Which of the 12 films that contain arsenic reaches an ionisation energy of 4.591 eV, within 0.050 eV, follows from calculations with LDA in Quantum ESPRESSO 7.5, run for one candidate at a time.

The following table gives the mean nearest-neighbour distance of each candidate from earlier calculations.

| candidate | crystal structure | film | mean nearest-neighbour distance (Å) |
|---|---|---|---|
| TaAs(100) | I4_1md | 3.4 Å | 2.50 |
| GaInSbAs(11-20) | P3m1 | 8.5 Å | 2.53 |
| Ga3As2N(10-10) | – | 10 Å, N at the surface | 2.18 |
| GaInAsN(11-20) | R3m | 7.4 Å | 2.06 |
| Sn2AsI(11-20) | R-3m | 4.2 Å | 2.79 |
| B5As2P3(110) | – | 8 Å, As at the surface | 1.92 |
| ZnSiAsP(11-20) | R3m | 3.8 Å | 2.21 |
| Al2Ga3As2P3(11-20) | R3m | 3.9 Å | 2.30 |
| Ga3SbAs2(10-10) | – | 10 Å, Sb at the surface | 2.44 |
| GaAl3As4(11-20) | R3m | 6.0 Å | 2.43 |
| Al4As3P(10-10) | – | 14 Å, P at the surface | 2.38 |
| AlB3As2P2(11-20) | R3m | 3.4 Å | 1.94 |

Earlier results for films that contain arsenic show that those with a larger mean nearest-neighbour distance mostly have a lower ionisation energy. This guides the choice of candidates. The first candidate is ZnSiAsP(11-20). Its ionisation energy is 5.867 eV. The result exceeds the target. The search moves to a larger mean nearest-neighbour distance and takes Sn2AsI(11-20) (2.79 Å), which gives 4.626 eV. With this match, the search concludes after two runs.